This search addresses the biaxial strain in its plane at which ZrHf2TiBr4N4 (single layer) attains a mean nearest-neighbour distance of 2.2886 Å (tolerance 0.0010 Å), using VASP 6.6.1 at the r2SCAN level. Only the settings 0, +0.75, +1.5 and +2.25 % were accessible to the calculations.

The search is started at 0 %, where 2.2736 Å is obtained.

Because stretching a crystal usually moves its atoms apart and the current value was too low, +1.5 % was chosen for the next run, giving 2.2890 Å. The tolerance is therefore satisfied, and the search was completed after two runs.